At which strain along [0001] under uniaxial stress does the minimum direct gap of KZnAs (P6_3/mmc) come to 0.303 eV, within 0.005 eV? We answer this with calculations using PBEsol in Quantum ESPRESSO. The setup permits runs at 0, +1.2, +2.4 and +3.6 %. No intermediate or further settings enter the calculation.

The first run, at 0 %, gives 0.405 eV. An extreme setting opens the search, and its result exceeds the target. The remaining candidates therefore all lie on one side. The protocol now runs +2.4 % and records 0.343 eV.

A straight line through the two latest runs points to about +3.9 %. The closest available setting, +3.6 %, returns 0.303 eV. The value falls within the tolerance. We stop the search.

The table that follows gives the complete list of runs, ordered as we perform them.

| strain (%) | minimum direct gap (eV) |
|---|---|
| 0 | 0.405 |
| 2.4 | 0.343 |
| 3.6 | 0.303 |